To find which of 8 crystals that contain cadmium reaches an effective electron mass of 0.07 mₑ within 0.01 mₑ, calculations with PBEsol+D3(BJ) in GPAW 26.7.0 are made candidate by candidate. Structural relaxation preceded these calculations and was done with PBE. The band gap of each candidate is known from earlier calculations and is listed below.

```
candidate	structure	band gap (eV)
Mg3Zn2CdO6	Cm	1.282
MgZn2CdS4	P3m1	1.459
MgZn2CdS4	Pm	1.764
Zn5CdSe2S4	P3m1	1.159
Cd8TeSe3S4	P3m1	0.386
MgZnCd2O4	Pm	0.421
MgZnCdHgSe4	Pm	0.467
Mg3Cd3Te5Se	P3m1	1.033
```

The choice is guided by earlier results for crystals that contain cadmium: in these, a larger band gap mostly comes with a larger effective electron mass.

To begin with, Mg3Zn2CdO6 is calculated and yields 0.24 mₑ.

With the result above the target, Cd8TeSe3S4 is chosen for its smaller band gap of 0.386 eV. It gives 0.07 mₑ.

The crystal thus meets the target within the tolerance, and the search ended.